## Finding the pressure at which Al5AgS8 (F-43m) reaches a set density

Calculations with PBE in VASP determine at which pressure the density of Al5AgS8 (F-43m) reaches 3.432 g/cm³, to within 0.020 g/cm³. No setting other than 0, 3, 6, 9 and 12 GPa can be run.

A first calculation at 0 GPa returns 3.145 g/cm³. The value so far is too low. Since pressure raises the density, the next run uses 3 GPa, which gives 3.252 g/cm³. Drawing a straight line through the last two points puts the target near 8.0 GPa. At 9 GPa, the nearest available setting, the value is 3.437 g/cm³. The result lies close enough to 3.432 g/cm³, within the tolerance, and the search is complete.

The complete list of runs, in the sequence they were carried out, is given here.

```json
[
  {"pressure (GPa)": 0, "density (g/cm³)": 3.145},
  {"pressure (GPa)": 3, "density (g/cm³)": 3.252},
  {"pressure (GPa)": 9, "density (g/cm³)": 3.437}
]
```